### Finding the biaxial strain in the (0001) plane that gives Al4Se3S (P3m1) a chosen mean nearest-neighbour distance

The biaxial strain in the (0001) plane is adjusted until the mean nearest-neighbour distance of Al4Se3S (P3m1) lies within 0.0007 Å of 2.3916 Å. Each run uses PET-OMAD-S+D3(BJ) as implemented in UPET 0.3.1. The calculations are available only at the following settings: -1.5, -1, -0.5 and 0 %.

A first calculation is made at 0 %. It yields 2.4010 Å.

The value obtained so far was too high. It is known that stretching a crystal usually moves its atoms apart. The next run therefore used -1 %, on the side this points to. It gave 2.3916 Å. With this result, the target of 2.3916 Å is met within the tolerance. The search is complete.